# Search of crystals of four elements for a crystal of given minimum direct gap

Using LDA in GPAW 26.7.0, I calculate the minimum direct gap of one candidate at a time, looking among 11 crystals of four elements for a value of 1.57 eV within 0.06 eV. The crystal structures were relaxed beforehand with rev-vdW-DF2.

The mean atomic mass is already known for each candidate, as listed below.

```
candidate,structure,mean atomic mass (u)
GaTlBr2Cl2,C2/m,84.14
GeBi3SbSe7,P3m1,114.51
WMo3Te6Se2,P3m1,116.27
ScGe2SbS5,P3m1,52.48
TaSn2BiO6,Pmm2,72.33
AlInTeSe,P3m1,87.09
SnPbSeS,P3m1,109.24
Zr2Sn2Se7S,P3m1,83.73
LiBiNF,P3m1,62.23
GeSnBi4Te8,C2/m,146.29
SiPbS2F2,Pmn2_1,56.23
```

I rely on a trend from earlier results for crystals of four elements: those whose mean atomic mass is higher mostly have a minimum direct gap that is smaller.

My first run is for SiPbS2F2. The minimum direct gap is 2.08 eV. That is too high, so I turn to a crystal with a higher mean atomic mass: Zr2Sn2Se7S, at 83.73 u. It gives 0.72 eV. A linear estimate places the target at about 66.54 u in mean atomic mass. Among the remaining crystals, LiBiNF (62.23 u) is nearest. Its result is 1.61 eV. It matches the target of 1.57 eV, and I stop after three runs.